Thickness of a film with (11-20) faces required for a target mean nearest-neighbour distance in ZnCdSe2 (R3m)

The question was at which thickness of a film with (11-20) faces the mean nearest-neighbour distance of ZnCdSe2 (R3m) reached 2.4284 Å, within 0.0020 Å. It was answered with r2SCAN calculations in the unnamed plane-wave code. Runs were available for 4.1, 6.2, 8.3 and 10.3 Å, and only for these.

A first run was made at 6.2 Å. It gave 2.4588 Å.
Too high so far. The direction could not be told from one run, so a run at 8.3 Å was added, which gave 2.4618 Å.
The last step went the wrong way, so 4.1 Å, on the other side, was run next. It gave 2.4280 Å.
The search ended here, since the result was within the tolerance.